Which of 11 crystals that contain hafnium has a density of states near the Fermi level of 0.65 states/eV per atom, within 0.01 states/eV per atom? The density of states near the Fermi level is calculated one candidate at a time with r2SCAN in VASP 6.6.1. Structures were taken from an earlier relaxation with PBEsol. For each candidate, the mean atomic mass is known in advance. The values are:

| candidate | structure | mean atomic mass (u) |
|---|---|---|
| HfPdRuSi2 | I-4m2 | 88 |
| HfNbSe4 | P-4m2 | 98 |
| Hf2TiNbSi4 | Pmmm | 76 |
| HfB2 | P6/mmm | 67 |
| HfGaNi2 | Heusler | 91 |
| Zr3HfN4 | R-3m | 64 |
| Cs2HfVBr6 | P-3m1 | 97 |
| HfCoIrSi2 | Cmme | 97 |
| HfNi2Sb | P6_3/mmc | 104 |
| HfTiCrN3 | Imm2 | 53 |
| Zr4HfN5 | I4/m | 61 |

Among crystals that contain hafnium, earlier results link a higher mean atomic mass to a higher density of states near the Fermi level in most cases. We use this to choose. A first calculation on Cs2HfVBr6 gives 0.37 states/eV per atom. To bring the value up, a crystal with a higher mean atomic mass is chosen. This is HfNi2Sb (104 u), which gives 0.65 states/eV per atom. That is within the tolerance, so this crystal is the one sought. The search took two runs.